### Which of the films with (10-10) faces has the wanted net spin moment per atom

Of 10 films with (10-10) faces, I want the one whose net spin moment per atom is 2.055 μB, within 0.050 μB. Calculations with PBE in VASP 6.6.1 are done for one candidate at a time. The mean nearest-neighbour distance of each candidate is known from earlier calculations and is listed below.

| candidate | crystal structure | film | mean nearest-neighbour distance (Å) |
|---|---|---|---|
| Ta3V2N5(10-10) | – | 8 Å, V at the surface | 2.049 |
| FeGe(10-10) | P6/mmm | 5.7 Å | 2.421 |
| MnNiTe2(10-10) | P-3m1 | 7.0 Å | 2.628 |
| Mn3Bi2P(10-10) | – | 11 Å, P at the surface | 2.715 |
| MnTe(10-10) | NiAs type | 3.7 Å | 2.829 |
| CoRu(10-10) | P-3m1 | 9.2 Å | 2.481 |
| Co2Pd(10-10) | P6_3/mmc | 14.5 Å | 2.437 |
| MnCrSe2(10-10) | P-3m1 | 9.9 Å | 2.609 |
| Ni(10-10) | hcp | 17.2 Å | 2.459 |
| Co4Rh(10-10) | – | 11 Å, Rh at the surface | 2.471 |

For films with (10-10) faces, those whose mean nearest-neighbour distance is larger have mostly had a net spin moment per atom that is larger as well, according to earlier results. That guides which candidate comes next.

I start with CoRu(10-10), which gives 0.816 μB.

Too low, so I pick MnTe(10-10), whose mean nearest-neighbour distance is larger at 2.829 Å. Its result is 2.079 μB.

That matches the target of 2.055 μB, and the search stops after two runs.